# Selecting from crystals of space group Pmmn by Drude plasma energy

Among 12 crystals of space group Pmmn, we look for a Drude plasma energy of 4.4 eV, allowing 0.2 eV. Candidates are calculated one after another with PBEsol in the unnamed code.

For each candidate, the volume per atom is already known from earlier calculations:

| candidate | volume per atom (Å³) |
|---|---|
| OsB2 | 9.1 |
| AgPt | 15.8 |
| CuRh | 12.6 |
| RuB2 | 8.8 |
| CuIr | 13.0 |
| AgPd | 15.5 |
| AgAu | 16.8 |
| OsC2 | 10.8 |
| RuC2 | 9.2 |
| CuAg | 14.2 |
| AlCu | 13.2 |
| CuPt | 13.4 |

Since earlier results for crystals of space group Pmmn mostly pair a larger volume per atom with a higher Drude plasma energy, we choose candidates accordingly.

The first result, for CuIr, is 5.2 eV. The result is above the target. Next is OsC2, with a smaller volume per atom of 10.8 Å³, giving 5.2 eV. The value is above the target. The next candidate should have a smaller volume per atom. OsB2 has 9.1 Å³, and it gives 4.6 eV. This is the crystal we were after, which completes the search.